Task: among 12 crystals of space group Pnma, find one with a mean nearest-neighbour distance of 2.578 Å (tolerance 0.030 Å). Method: PBE, in SIESTA, one candidate per run.

Known in advance, the mean atomic mass of every candidate:

```json
[
  {"candidate": "Ca2Sn", "mean atomic mass (u)": 66.29},
  {"candidate": "PdGe", "mean atomic mass (u)": 89.53},
  {"candidate": "CoAs", "mean atomic mass (u)": 66.93},
  {"candidate": "LiMnPO4", "mean atomic mass (u)": 22.41},
  {"candidate": "MoGe2", "mean atomic mass (u)": 80.40},
  {"candidate": "SrNbO3", "mean atomic mass (u)": 45.70},
  {"candidate": "IrSi", "mean atomic mass (u)": 110.15},
  {"candidate": "SrZrO3", "mean atomic mass (u)": 45.37},
  {"candidate": "GaRu", "mean atomic mass (u)": 85.40},
  {"candidate": "HfPtSi", "mean atomic mass (u)": 133.89},
  {"candidate": "KClO3", "mean atomic mass (u)": 24.51},
  {"candidate": "PdSi", "mean atomic mass (u)": 67.25}
]
```

In earlier results for crystals of space group Pnma, the mean nearest-neighbour distance is mostly larger where the mean atomic mass is higher. This is used to select among the candidates.

The first candidate is GaRu. Its mean nearest-neighbour distance: 2.547 Å. Since the last result is too low, the next candidate has a higher mean atomic mass: IrSi, at 110.15 u, giving 2.432 Å. With IrSi, the result moved away from the target. The rule of thumb fails here, so mean atomic mass is not the only factor. The search continues. Since the last result is too low, the next candidate has a higher mean atomic mass: HfPtSi, at 133.89 u, giving 2.575 Å. This meets the target of 2.578 Å, so the search ends with this crystal.